This search looks for the share of Ag replaced by Li that brings the lattice parameter c of AgO (P4_2/mmc) to 5.461 Å, to within 0.002 Å, using PBEsol calculations in VASP 6.6.1. The set of permitted settings is limited to 0, 6.25, 12.5 and 25 %.

The initial run is made at 25 % and gives 5.370 Å. Only settings on one side of the first run remain, since that run sat at the end of the range and fell below the target. Running 6.25 % gives 5.466 Å. The target falls between the runs at 6.25 % and 25 %. The next run, at 12.5 %, yields 5.458 Å. Between 6.25 % and 12.5 % the result passes the target of 5.461 Å, but both values stay outside the tolerance and no further setting is available. The best result is 5.458 Å, at 12.5 %. A straight line through the two results reaches the target at about 10.2 %.

The table below lists all runs described above, in the order in which they were made.

\begin{tabular}{lr}
\hline
share replaced (\%) & c (Å) \\
\hline
25 & 5.370 \\
6.25 & 5.466 \\
12.5 & 5.458 \\
\hline
\end{tabular}